This run series determines the biaxial strain in the (110) plane at which the maximum zone-centre phonon frequency without LO shift of In2AsP (P-4m2) reaches 291 cm⁻¹, within 1 cm⁻¹. Each run is a PBEsol calculation in GPAW. Runs are possible only at the following settings: -0.8, 0, +0.8 and +1.6 %.

At 0 %, the first run gives 299 cm⁻¹. The value is too high. One run is not enough to know which way to go. A second run at -0.8 % provides this. It gives 303 cm⁻¹. The linear estimate through the two latest points is +1.60 %. Rounded to an available setting, this is +1.6 %. The calculation there gives 291 cm⁻¹. The result matches the target of 291 cm⁻¹ within the tolerance. No further runs are needed.

All runs from this workflow are collected in the following table. They appear in the order of execution.

```json
[
  {"strain (%)": 0, "max. phonon at Γ, no LO shift (cm⁻¹)": 299},
  {"strain (%)": -0.8, "max. phonon at Γ, no LO shift (cm⁻¹)": 303},
  {"strain (%)": 1.6, "max. phonon at Γ, no LO shift (cm⁻¹)": 291}
]
```